**Matching a wanted formation energy among crystals that contain strontium**

The question is which of 16 crystals that contain strontium has a formation energy of −1.954 eV/atom, within 0.100 eV/atom. The formation energy is calculated with PBEsol in VASP 6.6.1, for one candidate at a time.

For each candidate, the volume per atom is already known from earlier calculations. The following table gives these values.

| candidate | volume per atom (Å³) |
|---|---|
| SrNiWPbO6 (F-43m) | 12.19 |
| SrZr3Pb2O9 (Amm2) | 14.38 |
| Ba2SrZr3O9 (Cmmm) | 14.52 |
| SrIr2 (cubic Laves) | 18.64 |
| BaSrAl8 (P4/nmm) | 22.39 |
| Sr2HfPbO6 (Amm2) | 14.48 |
| BaNa3Sr2P3 (Amm2) | 25.76 |
| Cs2Sr2BrCl5 (I4/mmm) | 36.33 |
| Sr2Ti2P2OF2 (I4/mmm) | 16.61 |
| SrGa2Pt3 (P6/mmm) | 18.07 |
| SrAl2 (cubic Laves) | 23.00 |
| BaNaSrClO6 (F-43m) | 12.30 |
| BaSrCu2O4 (P-1) | 15.13 |
| SrZr2PbO6 (Amm2) | 14.33 |
| BaSrZrPdO6 (F-43m) | 13.16 |
| Sr6Si2SO (C2/m) | 28.76 |

Earlier results for crystals that contain strontium show that those with a larger volume per atom mostly have a higher formation energy. This guides the choice.

BaNaSrClO6 is the first candidate. Its formation energy is −1.384 eV/atom.

Since this is too high, SrNiWPbO6 is chosen next. Its volume per atom, 12.19 Å³, is smaller. It gives −1.960 eV/atom.

That matches the target. No further crystal needs to be checked.